The aim is to find, among 14 crystals of space group P4/mmm that contain platinum, a crystal whose longitudinal speed of sound is 4.74 km/s, to within 0.05 km/s. Candidates are calculated one after the other using EAM in LAMMPS.

The table below lists the mean nearest-neighbour distance of each candidate, taken from earlier calculations.

| candidate | mean nearest-neighbour distance (Å) |
|---|---|
| CuAgPt2 | 2.690 |
| FeCo2Pt | 2.557 |
| PdPt | 2.743 |
| FeNiPdPt | 2.591 |
| Fe3Ni4Pt | 2.483 |
| Co9Ni2Pt | 2.501 |
| FeCo6Pt | 2.507 |
| CuPt | 2.616 |
| Fe6AgPt | 2.573 |
| Fe6PdPt | 2.573 |
| AlNi6Pt | 2.538 |
| CoNi6Pt | 2.489 |
| Co2Ni9Pt | 2.486 |
| Zr2CuPt | 2.825 |

Among crystals of space group P4/mmm that contain platinum, a larger mean nearest-neighbour distance has mostly gone with a lower longitudinal speed of sound in earlier results. That is a useful guide for picking the next candidate.

The first candidate is Fe6AgPt, and its longitudinal speed of sound comes out as 3.97 km/s. To bring the value up, a crystal with a smaller mean nearest-neighbour distance is needed. Fe3Ni4Pt, with a mean nearest-neighbour distance of 2.483 Å, gives 4.72 km/s. That matches 4.74 km/s within the tolerance, so this crystal is the one sought, found after two runs.